# Density of Si2GeO6 (C222) as a function of biaxial strain in the (100) plane

Calculations with PET-OMat-S in UPET 0.3.1 are used to determine the biaxial strain in the (100) plane at which Si2GeO6 (C222) has a density of 2.84 g/cm³, within 0.01 g/cm³. Runs can be carried out at -2, -1, 0, +1 and +2 %, and at no other settings.

The search begins at 0 %, where the result is 2.79 g/cm³. Given that stretching a crystal usually lowers its density, and that the present value is too low, the setting -2 % follows. Its result is 2.84 g/cm³. That value is acceptable, and the search is complete.